A target electron affinity among sheets that contain chlorine

Among 9 sheets that contain chlorine, the task is to find a crystal whose electron affinity is 3.96 eV to within 0.07 eV. The electron affinity is calculated with HSE06@PBE, in GPAW, candidate by candidate. The geometries used were relaxed with PBE+D3(BJ) in advance. The table sets out the band gap of every candidate, as known from earlier calculations.

| candidate | form | band gap (eV) |
|---|---|---|
| Li2ReCl6 | single layer | 2.92 |
| ZnCl2 | 4 layers | 5.78 |
| BiClO | 3 layers | 3.64 |
| MgZnCl4 | 4 layers | 5.91 |
| CdCl2 | 3 layers | 4.94 |
| CdGeCl6 | single layer | 3.88 |
| YCl3 | single layer | 6.62 |
| CaCdCl4 | 2 layers | 5.31 |
| CaCl2 | turned 180°, Cl over Cl | 7.27 |

In sheets that contain chlorine, as earlier results show, a smaller electron affinity mostly accompanies a larger band gap. The search uses this as a guide.

1. First comes CaCdCl4. Its electron affinity is 3.67 eV.
2. As the value is below the target, CdCl2 is chosen next for its smaller band gap of 4.94 eV. It yields 3.99 eV.

That matches the target of 3.96 eV within the tolerance, so this is the crystal looked for, found after two runs.